Finding a crystal with a given effective hole mass among crystals of space group P3m1

The question was which of 12 crystals of space group P3m1 reaches an effective hole mass of 0.314 mₑ within 0.040 mₑ, and we answered it by calculating one candidate at a time with PBEsol in GPAW. Each structure was first relaxed with r2SCAN, and these calculations started from the result. For each candidate the band gap is already known from earlier calculations:

<table>
<tr><th>candidate</th><th>band gap (eV)</th></tr>
<tr><td>Zn2TeSe</td><td>0.44</td></tr>
<tr><td>InBN2</td><td>0.88</td></tr>
<tr><td>Si2GePbO8</td><td>1.38</td></tr>
<tr><td>BePb2SeS2</td><td>0.55</td></tr>
<tr><td>Zn3BeS4</td><td>2.48</td></tr>
<tr><td>ZnBeTe2</td><td>1.88</td></tr>
<tr><td>BaTiS3</td><td>0.64</td></tr>
<tr><td>GaInN2</td><td>0.31</td></tr>
<tr><td>YAlO3</td><td>2.66</td></tr>
<tr><td>Al3SbAsP</td><td>0.50</td></tr>
<tr><td>Zn2BeS3</td><td>2.67</td></tr>
<tr><td>BeCd2Se3</td><td>0.79</td></tr>
</table>

For crystals of space group P3m1, earlier results show a larger effective hole mass mostly where the band gap is larger, so this trend guides the search.

1. Starting with Zn3BeS4, we obtain 0.480 mₑ.
2. The value is above the target, and the next candidate therefore has a smaller band gap. For ZnBeTe2, with 1.88 eV, the result is 0.295 mₑ.

The result falls within the tolerance, so this is the crystal the search was looking for.